For Na9Ga4 (Cmcm), the question is which pressure gives a lattice parameter b of 9.0652 Å, to within 0.0200 Å. It is answered with PBEsol calculations in the unnamed code. Only the following settings can be calculated: 0, 1, 2 and 3 GPa.

First run: 8.8335 Å at 3 GPa.

Because pressure usually shortens the lattice parameters, a value that is too low points towards 1 GPa. That setting yields 9.0729 Å.

That meets the target of 9.0652 Å within the tolerance, and the search stops after two runs.